Target: a lattice parameter a of 3.33 Å for HfV2SiC4 (P3m1), within 0.01 Å. Setting: pressure. Method: PET-OMAD-S in UPET. Calculations are available only at 0, 4, 8 and 16 GPa.

At 16 GPa, the result is 3.28 Å.

The value so far is too low. Since pressure usually shortens the lattice parameters, the next run uses 4 GPa. It gives 3.33 Å. The target is reached within the tolerance. In total, two runs were made.